# Selecting, from crystals of space group P-3m1, a crystal of given maximum zone-centre phonon frequency without LO shift

The question considered here is which of 10 crystals of space group P-3m1 reaches a maximum zone-centre phonon frequency without LO shift of 199.1 cm⁻¹ to within 30.0 cm⁻¹. Calculations in VASP 6.6.1 with PBEsol address it, candidate by candidate.

Values of the volume per atom, obtained in earlier calculations, are available for all candidates and are given below.

```
candidate  volume per atom (Å³)
Mg4ZnHgO6                10.191
CaZn2As2                 20.403
Co2Cu                    10.680
CuPtSb2                  19.845
Ca3SeS2                  23.365
Li2ScInO4                12.936
Al3AsP2                  16.674
Zr2CN4                   12.365
TiAl                     16.401
Ru3Si2                   13.730
```

Earlier results for crystals of space group P-3m1 show that those with a larger volume per atom mostly have a lower maximum zone-centre phonon frequency without LO shift. This tendency guides the choice of candidates here.

The first candidate is Al3AsP2, with a maximum zone-centre phonon frequency without LO shift of 343.1 cm⁻¹. The result is above the target, which points to a crystal with a larger volume per atom. For CaZn2As2, with a volume per atom of 20.403 Å³, the value obtained is 214.3 cm⁻¹. With this result, the crystal sought has been found, the target of 199.1 cm⁻¹ having been met after two runs.